This search covers 11 crystals that contain zirconium. The target is an elastic constant C33 of 204.7 GPa, within 10.0 GPa, calculated with HSE06 in the unnamed plane-wave code for one candidate at a time. The formation energy of every candidate is known from previous calculations and is tabulated as follows.

```
candidate            formation energy (eV/atom)
Zr2N2O (I4/mmm)                         -2.2653
Zr3Al3Cu2Rh (P-62m)                     -0.6643
ZrTaC2 (P-3m1)                          -0.8895
ZrCoGe2 (P4/nmm)                        -0.4630
MgZrN2 (P3m1)                           -1.3893
ZrCdN2 (P3m1)                           -0.7980
ZrZnN2 (P3m1)                           -1.0239
ZrCo2Si2 (I4/mmm)                       -0.6779
Zr3Al3NiCu2 (P-62m)                     -0.5631
Zr2VC3 (P-3m1)                          -0.7641
Zr3Al3Cu2Pd (P-62m)                     -0.6290
```

For crystals that contain zirconium, previous results indicate that the elastic constant C33 is mostly lower where the formation energy is higher. Candidates are chosen accordingly.

1. For the first candidate, Zr2N2O, the elastic constant C33 is found to be 285.6 GPa.
2. As the value is above the target, MgZrN2 is tried next, having a higher formation energy (-1.3893 eV/atom). It yields 361.4 GPa.
3. Contrary to expectation, the result for MgZrN2 moved away from the target. This shows that the formation energy alone is not decisive. The search proceeds. Since the result is too high, Zr2VC3 is chosen next for its higher formation energy of -0.7641 eV/atom. The result is 527.7 GPa.
4. The result for Zr2VC3 does not follow the rule of thumb and lies further from the target. Factors other than the formation energy must matter, so the search is continued. As the value is above the target, ZrCoGe2 is tried next, having a higher formation energy (-0.4630 eV/atom). It yields 204.1 GPa.

This matches the target of 204.7 GPa within the tolerance, so the search is complete.